### Which biaxial strain in the (110) plane gives Li2Se (antifluorite) the wanted band gap

Here is how I found the biaxial strain in the (110) plane at which Li2Se (antifluorite) has a band gap of 4.25 eV, to within 0.01 eV. All runs were done with HSE06 in PySCF 2.15.1. The geometries come from an earlier relaxation with PBE, not from these calculations. Runs are possible only at 0, +0.5, +1 and +1.5 %, so that is the set of settings to choose from.

At 0 %, the first calculation came out at 4.31 eV. With the first run at the very end of the range and its value too high, there was just one direction left to go. +1 % came next and gave 4.19 eV. On a straight line through the previous two points the target falls at about +0.50 %. Taking the nearest setting, +0.5 %, gave 4.25 eV. Since this lies within the tolerance, the search was complete after three runs.